Target: a transverse strain of -0.42 % for GaAlAs2 (Cm), give or take 0.04 %. The setting to find is the strain along [100] under uniaxial stress. Calculations are done with MACE-MPA-0+D3(BJ) in MACE. The available settings are -1.6, -0.8, +0.8 and +1.6 %. There are no runs at any other setting.

First run, at +0.8 %: -0.21 %. The value so far is too high. Since a crystal that is stretched in one direction usually shrinks across it, the next setting to try is +1.6 %, on the side that this points to. It gives -0.41 %. This lies within the tolerance of the target, and the search is done.